# Finding the thickness of a film with (100) faces that gives MgGeN2 (Pna2_1) the wanted surface energy

This entry searches for the thickness of a film with (100) faces at which the surface energy of MgGeN2 (Pna2_1) is 1.879 J/m², allowing 0.007 J/m². r2SCAN+D3(BJ)-ATM calculations in the unnamed code supply the values. The calculations can be set up at 5.5, 8.3, 11 and 13.8 Å, and at no other settings.

At 13.8 Å the result is 2.016 J/m². The value from the first run, taken at an end of the range, was too high. The settings left to try all lie on the same side of it. Of these, 8.3 Å is next, with a result of 1.991 J/m². That moved toward the target without reaching it. Going further, to 5.5 Å, gives 1.884 J/m². That is close enough to the target of 1.879 J/m², and the search stops after three runs.